Calculations with PBE, run in CP2K 2026.2, were set up to find the thickness of a film with (10-10) faces at which the ionisation energy of TiSiC2 (P6_3mc) reached 5.277 eV, give or take 0.020 eV. Before these calculations, the crystal structures had been relaxed with PBEsol. Only a fixed set of settings was available for the simulations: 5.6, 8.4, 11.2 and 14 Å.

Starting at 8.4 Å, the calculation returned 5.016 eV.

The first value was too low. Without knowing which way to move, we ran a second calculation at 14 Å, which gave 4.890 eV.

Moving away from the target prompted a turn to 5.6 Å, giving 5.265 eV.

This result fell within the tolerance, so no further runs were needed. In all, the search took three runs.

The table below lists every run described above, in the order in which it was made.

```
thickness (Å)  ionisation energy (eV)
8.4                             5.016
14                              4.890
5.6                             5.265
```